Matching a set density within crystals that contain nickel

Which of 13 crystals that contain nickel has a density of 7.911 g/cm³, within 0.200 g/cm³? The density is calculated for one candidate at a time with PBEsol in VASP 6.6.1. The table below lists the mean atomic mass already known for each candidate.

```
candidate     structure  mean atomic mass (u)
Al3GaNi4         P4/mmm                  48.2
NiPd3        Cu3Au type                  94.5
Co2Ni4PdPt         Pmmm                  81.8
Zr3TiNi4Sn4       P-43m                  85.9
Fe3Co2Ni         P4/mmm                  57.3
Ni2Pd4Sn3          Amm2                  99.9
MgCo3Ni3Sn6        Cmm2                  83.8
VNiPt              Imm2                 101.6
FeNi              Fd-3m                  57.3
NiPt2Os          P4/mmm                 159.8
CoNi2Ag3             Cm                  83.3
Ti4Ni3Ir         P4/mmm                  70.0
TiNi2Cu             R3m                  57.2
```

Trend from earlier results, limited to crystals that contain nickel: higher mean atomic mass, mostly higher density. Candidates are picked accordingly. First calculated: Fe3Co2Ni, at 8.686 g/cm³. To bring the value down, Al3GaNi4 is taken next, with a lower mean atomic mass of 48.2 u. It gives 6.800 g/cm³. From the last two points, a linear estimate points to a mean atomic mass of roughly 53.6 u. TiNi2Cu, with 57.2 u, is the nearest candidate left. Its result is 7.993 g/cm³. This is the crystal that was looked for, after three runs.